### A target Debye temperature among crystals of three elements

I wanted to find which of 10 crystals of three elements has a Debye temperature of 420.46 K, within 20.00 K, calculating the Debye temperature for one candidate at a time with PET-OMAD-S in UPET 0.3.1.

From earlier calculations I already have the volume per atom for every candidate, as shown in the following table.

| candidate | structure | volume per atom (Å³) |
|---|---|---|
| Zr4C3O | Cmmm | 12.465 |
| AgAuSn | I4/mmm | 19.696 |
| AlIn3As4 | P-4m2 | 26.805 |
| WSiGe | Cmmm | 14.145 |
| PdPtSi | half-Heusler | 15.090 |
| WMoO6 | P2_1/m | 13.942 |
| Ge2Pb2C | Cm | 23.090 |
| LaCu2Si2 | Fmmm | 16.516 |
| InCuAg2 | P-6m2 | 16.984 |
| Sc4AlN5 | I4/mmm | 10.655 |

Among crystals of three elements, earlier results indicate that a larger volume per atom usually comes with a lower Debye temperature. This tells me which candidate to try.

My first calculation was for WSiGe. It gave 504.12 K. To bring the value down, I picked LaCu2Si2, with a larger volume per atom (16.516 Å³), and got 406.81 K. That matches the target of 420.46 K within the tolerance, so this is the crystal I was after.